Calculations with LDA in VASP are used to find the share of Hg replaced by Zn that brings the volume per atom of HgSe (zinc blende) to 24.545 Å³, within 0.300 Å³. Calculations are available only at the following settings: 0, 25, 50, 75 and 100 %.

The first run, at 0 %, gives 28.177 Å³. Because the first setting lay at the limit of the range and the value came out too high, only one side is left to search. The run at 50 % gives 24.751 Å³. The value falls inside the tolerance around the target, 24.545 Å³, and the search ends.